# Adjusting the pressure to obtain the required volume per atom in YAlInN3 (P4mm)

Using VASP 6.6.1 with PBEsol, a series of runs is made to locate the pressure at which the volume per atom of YAlInN3 (P4mm) matches 12.069 Å³ to within 0.030 Å³. Only the settings 0, 3, 6 and 12 GPa are available for these runs.

Starting at 12 GPa yields 11.380 Å³. It is known that pressure lowers the volume per atom. With the present value too low, the search therefore moves to 6 GPa, which returns 11.695 Å³.

The last two points, joined by a straight line, meet the target at around -1.1 GPa. Taking the nearest available setting, 0 GPa, the result is 12.070 Å³. With this the target of 12.069 Å³ is met to within tolerance, and no further runs are needed.